This section describes how I searched 10 films with (101) faces for a band gap of 2.567 eV (within 0.060 eV), computing the band gap for each candidate in turn with LDA in CP2K.

From earlier calculations, I have the following values of mean nearest-neighbour distance for the candidates.

| candidate | film | mean nearest-neighbour distance (Å) |
|---|---|---|
| TlNi2S2(101) | 7 Å, S at the surface | 2.27 |
| Cu3SO2(101) | 8 Å, S at the surface | 1.93 |
| Ti2SeO3(101) | 10 Å, Se at the surface | 1.92 |
| Ti2SO3(101) | 10 Å, S at the surface | 1.89 |
| Ge3Se2O4(101) | 7 Å, Se at the surface | 1.95 |
| GeO2(101) | 7 Å, O at the surface | 1.76 |
| CoSn2(101) | 8 Å, Sn at the surface | 2.56 |
| CuO(101) | 8 Å, O at the surface | 1.85 |
| TlNi2TeS(101) | 7 Å, Te at the surface | 2.35 |
| Ge3S2O4(101) | 7 Å, S at the surface | 1.93 |

To choose among the candidates, I relied on earlier results for films with (101) faces: in these, the band gap is mostly smaller where the mean nearest-neighbour distance is larger.

For the first candidate, Ge3Se2O4(101), the calculation gives 0.672 eV. The value is below the target. Moving to a smaller mean nearest-neighbour distance, I calculated GeO2(101), whose mean nearest-neighbour distance is 1.76 Å, and found 2.547 eV. With this result, the crystal meets the target value 2.567 eV, and no further candidates were needed.